## Finding the biaxial strain in the (0001) plane that gives Y4Zr3HfO14 (R-3m) a chosen mean nearest-neighbour distance

For Y4Zr3HfO14 (R-3m), the biaxial strain in the (0001) plane is sought at which the mean nearest-neighbour distance comes to 2.1169 Å (within 0.0030 Å). The runs use PET-OMat-S in UPET 0.3.1. Only the settings -3, -1.5, 0, +1.5 and +3 % are available for runs.

The search starts at -1.5 %, which gives 2.1231 Å.

-3 % is chosen next, because the value is too high and stretching a crystal usually moves its atoms apart. It gives 2.1084 Å.

Neither -3 % nor -1.5 %, which are neighbours, gives a result within the tolerance of the target, although 2.1169 Å lies between their results. The best is -1.5 % at 2.1231 Å. Interpolating linearly gives about -2.1 % for the target.